**Matching a wanted minimum direct gap within crystals of space group Amm2 that contain oxygen**

This search looks among 13 crystals of space group Amm2 that contain oxygen for one whose minimum direct gap equals 2.6 eV, within 0.1 eV. Candidates are calculated one after the other with PBE in ABINIT 10.8.3.

Earlier calculations provide the mean nearest-neighbour distance for every candidate, as shown in the following table.

```
candidate  mean nearest-neighbour distance (Å)
Zn3CdO4                                   2.02
Ba2HfTiO6                                 2.14
Sr2HfTiO6                                 2.08
SrTiO3                                    2.06
CaTi2PbO6                                 1.97
BaCaZr2O6                                 2.16
CaTi2SnO6                                 1.95
MgZn2CdO4                                 2.01
TiGeO3                                    1.86
CsNbO3                                    2.09
NaNbO3                                    2.02
BaZr2SnO6                                 2.15
SrCaTi2O6                                 1.99
```

Previous results for crystals of space group Amm2 that contain oxygen point to a common trend, in which candidates with a larger mean nearest-neighbour distance mostly have a larger minimum direct gap. This trend is used to pick the next candidate.

The search begins with SrCaTi2O6, which gives 2.8 eV. To bring the value down, the next candidate should have a smaller mean nearest-neighbour distance. The choice is CaTi2PbO6, at 1.97 Å, which gives 2.6 eV. The search is complete after two runs, because this crystal matches the target within the tolerance.